At which strain along [0001] under uniaxial stress does the volume per atom of SiGe (P3m1) come to 22.32 Å³, within 0.03 Å³? This is determined here with PW91 calculations carried out in VASP. Only the settings -0.75, 0, +0.75 and +1.5 % are available for the runs.

Starting at 0 %, the calculation returns 22.11 Å³.

Stretching a crystal usually gives it more volume, as is known from physics. With the current value too low, this fixes the side on which the next setting lies, and +0.75 % was therefore run. Its result was 22.24 Å³.

A straight line through the last two results reaches the target at about +1.21 %. The nearest available setting is +1.5 %, which gives 22.37 Å³.

The target of 22.32 Å³ lies between the results for +0.75 % and +1.5 %, which are neighbouring settings, yet neither result falls within the tolerance. The closest is +1.5 %, with 22.37 Å³. A straight line between the two results reaches the target at about +1.21 %.